We require a crystal, from 13 crystals that contain magnesium, whose volume per atom is 15.83 Å³ (tolerance 0.80 Å³). Each candidate is calculated in turn with VASP 6.6.1 at the PBE level.

The candidates and their known mean atomic masses are listed below.

```
candidate  structure  mean atomic mass (u)
Mg7Se          Im-3m                 31.14
MgCd3Se4       P-3m1                 84.68
Mg3S2O          Ama2                 25.51
LiMg2Sn2        C2/m                 58.59
Mg2Zn3S5       I-4m2                 40.51
Mg2Ge2N       P4/mmm                 41.58
Mg2CdS3        I-4m2                 42.87
Mg3CdS2     P6_3/mmc                 41.57
CsMg2Br2      P6/mmm                 68.27
MgZn2O3          R32                 33.84
Ca2Mg3C2        C2/m                 25.30
Mg3Cd2Te5      I-4m2                 93.57
MgZn2TeS2       Pmmm                 57.80
```

Among crystals that contain magnesium, a higher mean atomic mass has generally gone with a larger volume per atom in earlier results, and the search is steered accordingly.

Starting with Mg2Zn3S5, the volume per atom comes out at 21.32 Å³.

Since the value is too high, the search moves to a lower mean atomic mass and takes Mg3S2O (25.51 u), which yields 16.06 Å³.

That identifies the crystal sought. The search is complete after two runs.